## Picking out one of the crystals that contain iron with a given formation energy

The task is to find, among 12 crystals that contain iron, a crystal with a formation energy of -0.42 eV/atom, to within 0.06 eV/atom, calculating one candidate at a time with PBEsol in VASP 6.6.1.

From earlier calculations we already know the mean nearest-neighbour distance of each candidate, which is listed here:

```
candidate     structure  mean nearest-neighbour distance (Å)
MnFe3             P-6m2                                2.385
FeCoNiPt           P2/m                                2.539
Fe3Co2Ni3            Pm                                2.437
VFe2Sn          Heusler                                2.555
FeNiB2             Imma                                1.934
VFeSi      half-Heusler                                2.334
MnFeO3              R3c                                1.915
Mn3Zn4Fe         P4/mmm                                2.588
AlFeSb2O6          C2/m                                1.923
AlFe3Si           Pm-3m                                2.234
Fe4Ni3Pt         I4/mmm                                2.524
Fe2CoNi9           Cmmm                                2.454
```

What guides the choice is a trend in earlier results for crystals that contain iron: where the mean nearest-neighbour distance is larger, the formation energy is mostly higher too.

First up is Fe2CoNi9, which gives -0.04 eV/atom.

The value lies above the target. A crystal with a smaller mean nearest-neighbour distance should help, so VFeSi (2.334 Å) is next, giving -0.37 eV/atom.

That matches the target of -0.42 eV/atom, so this is the crystal the search was after.